The target for Mg3Sb2 (C2/m) is a band gap of 0.575 eV, within 0.030 eV. The setting to find is the share of Sb replaced by As, and PBEsol calculations in VASP 6.6.1 are used for it. Only a fixed set of settings can be run here: 25, 50, 75 and 100 %.

The search begins at 25 %, with a result of 0.195 eV. Too low on the first run, at the edge of the range. Only one direction is left to search. With 50 %, the result is 0.389 eV. The linear estimate from the last two runs is about 74 %. The closest available setting is 75 %, and it gives 0.590 eV. That is within the tolerance, so the search stops here.

Every calculation mentioned above appears below, in running order.

```
share replaced (%),band gap (eV)
25,0.195
50,0.389
75,0.590
```